Among 10 crystals of four elements, the task is to find a crystal whose volume per atom is 22.92 Å³ to within 0.50 Å³. The volume per atom is calculated with PET-OMAD-S, in UPET, candidate by candidate. The mean atomic mass of each candidate is already known and is listed below.

| candidate | mean atomic mass (u) |
|---|---|
| NbRuW2O8 (Cmmm) | 57.47 |
| Sr2AlCdHg4 (R-3m) | 139.62 |
| Mg6WTeO12 (R-3) | 32.46 |
| ScAlBi2O6 (P4/mmm) | 58.59 |
| HfTiCN (Cm) | 63.09 |
| Ca2MgC3N6 (C2/m) | 18.71 |
| ZnCdHgS3 (Cm) | 79.09 |
| Al3In5AsP7 (Cm) | 59.17 |
| Sr2MgMoO6 (I4/m) | 39.15 |
| SiGeSnPb (Pm) | 106.66 |

In crystals of four elements, as earlier results show, a larger volume per atom mostly accompanies a higher mean atomic mass. The search uses this as a guide.

1. The search starts with Sr2AlCdHg4, which gives 24.38 Å³.
2. The last result is too high, so a crystal with a lower mean atomic mass comes next: SiGeSnPb, at 106.66 u. It gives 29.01 Å³.
3. The result for SiGeSnPb moved away from the target, against the rule of thumb, so the mean atomic mass is not all that counts. The search continues. As the value is above the target, ZnCdHgS3 is chosen next for its lower mean atomic mass of 79.09 u. It yields 22.89 Å³.

That matches the target of 22.92 Å³ within the tolerance, so this is the crystal looked for, found after three runs.